Let us find, among 10 crystals that contain sulfur, one whose minimum direct gap is 1.46 eV within 0.05 eV. We calculate the candidates one by one with GFN1-xTB in tblite. Here is the volume per atom of each candidate, taken from earlier calculations.

```json
[
  {"candidate": "WSeS (Pm)", "volume per atom (Å³)": 17.9},
  {"candidate": "WMoS4 (P-3m1)", "volume per atom (Å³)": 17.3},
  {"candidate": "W2Mo2SeS7 (P3m1)", "volume per atom (Å³)": 17.5},
  {"candidate": "W4SeS7 (R3m)", "volume per atom (Å³)": 17.1},
  {"candidate": "Zr2HfTiS8 (C222)", "volume per atom (Å³)": 23.2},
  {"candidate": "W2Mo2Se5S3 (Pm)", "volume per atom (Å³)": 18.5},
  {"candidate": "W3MoSe5S3 (P3m1)", "volume per atom (Å³)": 18.3},
  {"candidate": "ZrHfTi2S8 (Cmm2)", "volume per atom (Å³)": 20.3},
  {"candidate": "WMoS4 (Pm)", "volume per atom (Å³)": 17.2},
  {"candidate": "W4Se5S3 (Pm)", "volume per atom (Å³)": 18.0}
]
```

To choose the next candidate, we use a trend from earlier results for crystals that contain sulfur: where the volume per atom is larger, the minimum direct gap is mostly smaller.

As a first try we take WSeS. The calculated minimum direct gap is 1.61 eV.

Too high a result points to a larger volume per atom, and W2Mo2Se5S3, at 18.5 Å³, is calculated next, yielding 1.48 eV.

The calculation for W2Mo2Se5S3 gives 1.48 eV, which meets the target of 1.46 eV. In all, the search needed two runs.